At which biaxial strain in the (001) plane does the volume per atom of C (diamond) reach 5.755 Å³, within 0.020 Å³? This is answered with LCBOP calculations in LAMMPS. The calculations are limited to -1.6, -0.8, 0, +0.8 and +1.6 %, and no other settings are possible.

The first run, at 0 %, gives 5.665 Å³.

The value so far is too low. Since stretching a crystal usually gives it more volume, the next setting should lie on the side that corrects this, so the next run uses +1.6 %. It gives 5.826 Å³.

The linear estimate from the last two runs is about +0.89 %. The nearest setting that can be used is +0.8 %. It gives 5.745 Å³.

With this, the target 5.755 Å³ is met within the tolerance. The search is complete.